Tuning the basal-plane lattice thermal conductivity at 300 K of Al4C3 (R-3m) by strain along [0001] under uniaxial stress

The question addressed here is at which strain along [0001] under uniaxial stress the basal-plane lattice thermal conductivity at 300 K of Al4C3 (R-3m) equals 25.44 W/(m K) to within 0.09 W/(m K). Calculations with PBEsol in VASP 6.6.1 are used to answer it. The available runs are restricted to the settings 0, +0.75, +1.5 and +2.25 %.

A first calculation at +0.75 % gives 26.00 W/(m K). The result lies above the target. To establish the direction, a second calculation is carried out at +2.25 %, which yields 24.73 W/(m K).

From the last two runs, a linear estimate puts the target at approximately +1.41 %. The next run is therefore at +1.5 %, the nearest setting available, and gives 25.41 W/(m K). The value is within the tolerance of the target, so the search stops here, after three runs in total.

For reference, the complete sequence of runs is tabulated below.

```
strain (%),basal-plane lattice thermal conductivity at 300 K (W/(m K))
0.75,26.00
2.25,24.73
1.5,25.41
```